## Screening crystals that contain selenium for a wanted minimum direct gap

We are looking for a crystal among 13 crystals that contain selenium with a minimum direct gap of 0.53 eV, give or take 0.05 eV. Each candidate is calculated in turn with PBE+D3(BJ) in VASP. The table below lists the formation energy for each candidate, as found in earlier calculations.

```
candidate    structure  formation energy (eV/atom)
ZnSe            P4/nmm                      -0.489
In4Se3S             Pm                      -0.502
GeSn3Se3S5          Pm                      -0.393
GaSb3Te3Se3       P3m1                      -0.234
GaInSeS          P-3m1                      -0.536
In8Se5S3          P3m1                      -0.513
GaIn3Se4        P2_1/m                      -0.483
Hf2SnSe6         P-3m1                      -1.009
Ga2TeSe          P-6m2                      -0.404
WMoSe2S2         P-3m1                      -0.787
BiSbTeSe2         P2/m                      -0.254
BiSbSe2I2       Pmn2_1                      -0.529
Y2Se3             R-3m                      -1.846
```

In earlier results for crystals that contain selenium, the crystals with a smaller minimum direct gap were mostly the ones with a higher formation energy, so we use the formation energy to guide the search. The first candidate, BiSbSe2I2, gives 1.39 eV. To bring the value down, we choose a crystal with a higher formation energy, namely GaSb3Te3Se3 (-0.234 eV/atom). The result is 0.23 eV. Drawing a straight line through the last two points, the target should be near a formation energy of -0.310 eV/atom. We take BiSbTeSe2 (-0.254 eV/atom), the nearest one left, and get 0.32 eV. The result is below the target, so we move to a lower formation energy and try GeSn3Se3S5, at -0.393 eV/atom. It gives 0.56 eV. This is close enough to the target of 0.53 eV, so the search ends with this crystal after four runs.